## FeCoB2 (P2_1/m): solving for the strain along [001] under uniaxial stress at a wanted maximum atomic spin moment

Target: maximum atomic spin moment of FeCoB2 (P2_1/m) equal to 1.10 μB within 0.01 μB, varying strain along [001] under uniaxial stress. Method PBEsol, code GPAW. There are no runs outside 0, +1.5, +3 and +4.5 %, so intermediate settings cannot be checked.

I began at 0 % and got 1.00 μB. Too low at the extreme setting means the remaining settings are all on one side. The next run uses +1.5 % and returns 1.04 μB. Continuing in the same direction to +3 % gives 1.07 μB. Fitting a line through the last two results puts the target near +4.5 %. I ran the nearest setting, +4.5 %: 1.10 μB. That is close enough to 1.10 μB to be within the tolerance, so no further runs are needed.